At which biaxial strain in the (001) plane does the volume per atom of HfNi2Si2 (I4/mmm) come to 12.992 Å³, to within 0.030 Å³? Calculations with PET-OMAD-S in UPET are used to answer this. Calculations are available only at the following settings: -2.4, -1.2, 0, +1.2 and +2.4 %.

The first run, at 0 %, gives 13.257 Å³.

So far the result is too high. It is known that stretching a crystal usually gives it more volume. The search therefore moves to -2.4 %, which yields 12.976 Å³.

This lies within the tolerance around the target of 12.992 Å³, and the search ends after two runs.

If the runs are interpolated, a value of precisely 12.992 Å³ corresponds to a setting of approximately -2.26 %.